Dependence of the strain normal to the plane of ZnCu2GeSe4 (I-42m) on biaxial strain in the (001) plane

The aim is to find the biaxial strain in the (001) plane at which the strain normal to the plane of ZnCu2GeSe4 (I-42m) reaches 1.13 %, within 0.30 %. This is determined by calculations with MACE-MPA-0 in MACE. The setting can take only the values -2, -1, +1 and +2 %, and no others are available for calculation.

The initial run is made at -2 % and gives 2.49 %.

At this stage the result was too high. It is known that a crystal that is stretched in a plane usually gets thinner across it. Accordingly, the search moved to +1 %, where the calculated value was -1.24 %.

The straight line through the two most recent points crosses the target at about -0.9 %. A run at -1 %, the nearest available setting, gives 1.24 %.

As this is within the tolerance of the target value, no further runs were made. The search required three runs.

The following table gives all runs in order of execution.

```
strain (%),normal strain (%)
-2,2.49
1,-1.24
-1,1.24
```